**Finding the pressure at which MgSnS2 (P4/nmm) reaches a target lattice parameter a**

Finding the pressure at which the lattice parameter a of MgSnS2 (P4/nmm) is 4.830 Å, within 0.006 Å, took several r2SCAN+rVV10 calculations in VASP, which I describe below. The settings open to us are 0, 2, 4 and 6 GPa, and no other values can be run.

My starting point was 6 GPa, and the result there was 4.786 Å. The value so far was too low, and since pressure usually shortens the lattice parameters, the next setting had to lie on the side that corrects this. I chose 2 GPa, which gave 4.867 Å. A linear estimate from the last two runs gives roughly 3.8 GPa, and since 4 GPa is the nearest available setting, I ran that and obtained 4.827 Å. Since this lies within the tolerance, the search was complete after three runs.